We want to find the thickness of a film with (100) faces at which TiSiO4 (Pmn2_1) attains an electron affinity of 6.096 eV, to within 0.100 eV. This is done with a series of calculations using PBE in GPAW with local orbitals. A run is possible at each of 4.2, 5.7, 7.1 and 8.5 Å, and these are the only settings we can use.

Starting at 8.5 Å, we obtain 4.101 eV.

An extreme setting was used for the first run, and the value it produced is too low. This leaves settings on one side only, and the natural next step is 7.1 Å. That run gives 4.450 eV.

The previous step moved toward the target without reaching it. We therefore continue to 4.2 Å, where the result is 6.047 eV.

The result is close enough to the target value of 6.096 eV to fall within the tolerance, and the search is complete after three runs.

All of the calculations mentioned above appear in the table below, listed in the order in which they were run.

| thickness (Å) | electron affinity (eV) |
|---|---|
| 8.5 | 4.101 |
| 7.1 | 4.450 |
| 4.2 | 6.047 |